Which of 11 crystals that contain zinc has a minimum direct gap of 1.716 eV, within 0.070 eV? The minimum direct gap is calculated with LAK in VASP, one candidate at a time. Relaxation of the structures was done earlier, using r2SCAN.

The known mean atomic masses of the candidates are listed below.

```
candidate,structure,mean atomic mass (u)
Zn4Si3GeN8,P1,33
MgZn3O4,Cm,36
MgZn7O8,Cm,38
Cu2ZnSnSe4,I-42m,78
ZnHgS2,R3m,83
ZnAl2GeN4,Pm,31
ZnAl2SnN4,Pm,37
ZnHgSe2,Cm,106
Mg3Zn2Cd3O8,Pmm2,42
Zn2CdSe3,Cmc2_1,80
Zn2Cd3HgS6,Cm,72
```

Earlier results for crystals that contain zinc show that those with a higher mean atomic mass mostly have a smaller minimum direct gap. This guides the choice of the next candidate.

For a start, Cu2ZnSnSe4 is taken. Its minimum direct gap is 0.203 eV.

That is too low, so the next candidate has a lower mean atomic mass: MgZn7O8, with 38 u. It gives 1.762 eV.

That settles it: this is the crystal that was looked for.